The question is at which biaxial strain in the (001) plane the volume per atom of BaTiO3 (Amm2) reaches 14.042 Å³, within 0.050 Å³. Calculations with PBE in CP2K are used to answer it. Runs can be carried out at -2.4, -1.2, 0, +1.2 and +2.4 %, and at no other setting.

The first setting tried is -2.4 %. It gives 13.044 Å³. Because stretching a crystal usually gives it more volume, the search can respond to a value that is too low in a definite way. It continues with -1.2 %. That run gives 13.268 Å³. Fitting a straight line through the last two runs suggests about +2.9 %. At +2.4 %, the nearest available setting, the value is 14.019 Å³. This meets the target of 14.042 Å³ within the tolerance. Three runs were needed in total.